Screening of crystals that contain titanium for a chosen formation energy

Which of 10 crystals that contain titanium has a formation energy of -1.0501 eV/atom, within 0.1000 eV/atom? We calculate formation energy for one candidate at a time, at the LDA level with VASP. As a starting point, the table below gives the mean nearest-neighbour distance of each candidate from earlier calculations.

```
candidate          mean nearest-neighbour distance (Å)
Ba2TiSbS6 (P-3m1)                               2.6285
TiTaW2 (Cmm2)                                   2.7006
TiSnO4 (I-4m2)                                  1.9700
Hf3TiO8 (Amm2)                                  1.9922
Sr2HfTiO6 (Amm2)                                2.0585
TiGaO3 (R3c)                                    1.9280
Ti3InN4 (Pm-3m)                                 2.1530
Ca2ZrTiO6 (I4/m)                                2.0391
TiNi2PdGe4 (Pm)                                 2.4134
TiWO4 (I-4m2)                                   1.9413
```

The choice of candidates relies on a trend from earlier results for crystals that contain titanium: a larger mean nearest-neighbour distance mostly goes with a higher formation energy.

1. For TiWO4, the first candidate, the calculated formation energy is -2.8047 eV/atom.
2. Since the value is too low, TiNi2PdGe4 is tried next, having a larger mean nearest-neighbour distance of 2.4134 Å. It yields -0.3402 eV/atom.
3. A smaller mean nearest-neighbour distance is needed, and Ti3InN4 (2.1530 Å) is calculated next, returning -1.3827 eV/atom.

The search concluded without a match. Based on the results obtained and the rule guiding the selection, the desired crystal should have a mean nearest-neighbour distance between 2.1530 Å and 2.4134 Å, yet none of the remaining untried candidates falls within this range. The closest computed value, -1.3827 eV/atom, was found for Ti3InN4.